Selecting from crystals of space group P6_3/mcm by their densities

Which of 10 crystals of space group P6_3/mcm has a density of 4.5 g/cm³, within 0.2 g/cm³? To find out, the density is calculated with PBEsol in Quantum ESPRESSO for one candidate at a time. As a guide, the known mean atomic mass of each candidate is collected in the table that follows.

| candidate | mean atomic mass (u) |
|---|---|
| Zr5Si3 | 67.55 |
| Sc5Sn3 | 72.61 |
| Mn5Si3 | 44.87 |
| Hf5CuSn3 | 145.79 |
| Ti5Si3 | 40.45 |
| Hf3Ti2Ge3 | 106.14 |
| Sr5As3H | 73.76 |
| Y5Pb3 | 133.27 |
| Nb5N6 | 49.87 |
| Na2CO3 | 17.66 |

Previous results for crystals of space group P6_3/mcm indicate that a higher mean atomic mass mostly comes with a higher density. Candidates are chosen with this in mind. The search starts with Y5Pb3. Its density is 7.8 g/cm³. This is too high, so a crystal with a lower mean atomic mass comes next: Sr5As3H, with 73.76 u. It gives 4.6 g/cm³. Here the target of 4.5 g/cm³ is met, and the crystal in question has been found after two runs.